**Finding the share of In replaced by Al that gives InN (wurtzite) a chosen lattice parameter a**

The target is a lattice parameter a of 3.28 Å for InN (wurtzite), within 0.02 Å. The setting to vary is the share of In replaced by Al. Each run uses PET-OMat-S in UPET 0.3.1. The search is limited to the settings 0, 37.5, 62.5, 87.5 and 100 %.

First run: at 0 %, the value is 3.58 Å. An extreme setting was tried first. The value there is too high. Only one direction is left open. Setting 62.5 % is run next. It yields 3.29 Å. This is close enough. The search is complete after two runs.